The question is this. At which pressure does the volume per atom of SiGe (zinc blende) reach 20.302 Å³, within 0.040 Å³? Calculations with LDA in Quantum ESPRESSO will answer it. The choice of setting is limited. A run can be made at 0, 1, 2, 3 and 4 GPa only.

A first calculation at 0 GPa yields 20.751 Å³. The current value is too high. We recall that pressure lowers the volume per atom. This points to 1 GPa as the next setting, and the calculation gives 20.520 Å³.

A straight line through the two latest results suggests about 1.9 GPa. Since 2 GPa is the nearest setting, we run there. It gives 20.296 Å³. That value falls within the tolerance, and the search stops here.